This section determines, by LDA calculations in SIESTA 5.4.2, the thickness of a film with (11-20) faces that brings the work function of VSiC2 (R3m) to 4.611 eV with a tolerance of 0.001 eV. The crystal structures were relaxed beforehand with PBEsol, a different method from the one used for the values here. It should be borne in mind that the workflow permits runs at 4.6, 6.2, 7.7 and 9.2 Å alone.

Run one is made at 6.2 Å and gives 4.654 eV. This is above the target, and a single run does not show which way to move, so a second run is made at 4.6 Å. It gives 4.915 eV. The last step went the wrong way, so the next run is at 9.2 Å, on the other side. It gives 4.608 eV. With the results at 6.2 Å and 9.2 Å on either side of the target, 7.7 Å is chosen as a point in between, giving 4.611 eV. This falls within tolerance, so the search is complete after four runs.